### LaScO3 (R-3c): reaching a target density by varying the pressure

For LaScO3 (R-3c), the pressure is changed until the density comes to 5.937 g/cm³, within 0.010 g/cm³. Method: PBEsol. Program: SIESTA 5.4.2. Runs are available only at 0, 2, 4 and 6 GPa.

The search starts at 0 GPa. The result is 5.910 g/cm³.

So far the value is too low. The search moves to 4 GPa because pressure raises the density. Result: 6.046 g/cm³.

The target lies between the results at 0 GPa and 4 GPa. So the next run is at 2 GPa, between them. It gives 5.980 g/cm³.

No available setting hits 5.937 g/cm³. Between 0 GPa and 2 GPa the result crosses the target, but both ends fall outside the tolerance. Nearest: 0 GPa, 5.910 g/cm³. Straight-line estimate: about 0.8 GPa.